Which of 13 sheets that contain selenium has an electron affinity of 4.25 eV, within 0.07 eV? To answer this, the electron affinity was calculated one candidate at a time using LDA in GPAW. These calculations start from crystal structures which had been relaxed with PBEsol beforehand.

The table below gives the band gap for each candidate, taken from earlier calculations.

```
candidate    band gap (eV)
Sb2SeS2                0.8
WMoSe4                 1.5
SrBiSe2F               0.7
WMo3Se8                1.5
BiSb3Te4SeS            0.6
Hf2SeS3                0.7
HfSn3Se8               0.0
GeSnSb4Se8             0.3
Zr2SeS3                0.6
MnBi2Se4               0.4
SiSnSe2S2              0.5
MoSeS                  1.6
PtSnSe4                0.7
```

For sheets that contain selenium, earlier results indicate that a larger band gap usually goes together with a smaller electron affinity. This helped in deciding which candidate to try. I started with Zr2SeS3, and its electron affinity comes out as 5.57 eV. The result is too high, which points to a larger band gap. The next candidate is therefore MoSeS, with a band gap of 1.6 eV, and it gives 4.24 eV. MoSeS meets the target with 4.24 eV, so the search ends after two runs.